Target: change in volume per atom of 4.18 % ± 0.20 % among 9 point defects in crystals that contain oxygen. Candidates are calculated one by one with r2SCAN in the unnamed code. The table lists the distance to the site's neighbours of each candidate, taken from earlier calculations.

| candidate | crystal structure | defect | mean distance to neighbours (Å) |
|---|---|---|---|
| Sc2Ge2O7 | C2/m | Bi-doped, cell of 33 atoms | 2.0795 |
| TiZnO3 | R3c | Zr-doped, cell of 40 atoms | 2.0216 |
| LiNbO3 | R3c | Pb-doped, cell of 40 atoms | 2.1450 |
| SiSn6O8 | F-43m | Ga-doped, cell of 30 atoms | 1.8760 |
| SiGeSn2O8 | Cmm2 | Sb-doped, cell of 48 atoms | 2.0412 |
| Ni3TeO6 | R3 | V-doped, cell of 40 atoms | 1.9163 |
| MgZnGe2O6 | R3 | In-doped, cell of 40 atoms | 2.1043 |
| In2Si2O7 | Fd-3m | Cd-doped, cell of 44 atoms | 2.1184 |
| Bi2SeO2 | I4/mmm | Pd-doped, cell of 25 atoms | 2.5271 |

Among point defects in crystals that contain oxygen, a larger distance to the site's neighbours has mostly gone with a larger change in volume per atom in earlier results. The search uses this to pick candidates.

Run 1, In-doped MgZnGe2O6: 3.19 %. The result is too low. Moving to a larger distance to the site's neighbours, Cd-doped In2Si2O7 at 2.1184 Å gives 0.56 %. Cd-doped In2Si2O7 went the wrong way despite its distance to the site's neighbours, so the distance to the site's neighbours alone does not decide. Continuing. To bring the value up, Pd-doped Bi2SeO2 is chosen for its larger distance to the site's neighbours (2.5271 Å). Result: 4.06 %. This crystal is the one that was looked for, and the search ends.